Target: an effective hole mass of 1.385 mₑ within 0.080 mₑ, among 14 crystals that contain magnesium. Each candidate is calculated in turn with mBJ in VASP. Structures were relaxed beforehand with PBE. Below are the minimum direct gaps of all candidates, as calculated earlier.

| candidate | structure | minimum direct gap (eV) |
|---|---|---|
| Mg2HgO3 | Immm | 2.431 |
| Mg2HgAsP | P3m1 | 0.437 |
| MgGeSn2O6 | R3 | 2.785 |
| MgZnSe2 | P3m1 | 2.991 |
| Mg2Zn3O5 | R3m | 3.098 |
| Mg2GeSnO6 | R3 | 4.793 |
| MgSn2PbO6 | R3 | 3.265 |
| MgZn2Cd2S5 | R3m | 3.017 |
| Y2Mg3As4 | P-43m | 2.170 |
| Mg5TeSe2S2 | I-4m2 | 3.234 |
| MgSiN2 | Pna2_1 | 5.698 |
| Mg2ZnAsP | P3m1 | 1.741 |
| Mg2Cd3Te4Se | R3m | 1.609 |
| MgZn4CdO6 | Cm | 2.533 |

Previous results for crystals that contain magnesium mostly pair a larger minimum direct gap with a larger effective hole mass, and candidates are chosen accordingly.

Mg2HgAsP first. Its effective hole mass comes out as 0.269 mₑ. Since the target is undershot, the next candidate is Mg2HgO3, whose minimum direct gap is larger at 2.431 eV, and it returns 1.387 mₑ. Close enough to 1.385 mₑ, so this is the crystal sought.